The biaxial strain in the (0001) plane that brings Al2O3 (R3m) to a chosen volume per atom

The volume per atom of Al2O3 (R3m) should come to 9.36 Å³, within 0.02 Å³. The question is which biaxial strain in the (0001) plane achieves this, and SevenNet-l3i5 calculations in SevenNet settle it. Runs were possible at a fixed set of values, namely -0.75, 0, +0.75 and +1.5 %.

A first run at 0 % returns 9.30 Å³. So far the value is too low. Physics tells us that stretching a crystal usually gives it more volume. That points the search toward +0.75 %. The run there gives 9.40 Å³. Here the search comes up empty. The target of 9.36 Å³ falls between the results of the neighbouring settings 0 % and +0.75 %. Neither one is close enough. +0.75 % comes nearest, with 9.40 Å³. Interpolating in a straight line suggests the target would be reached at about +0.45 %.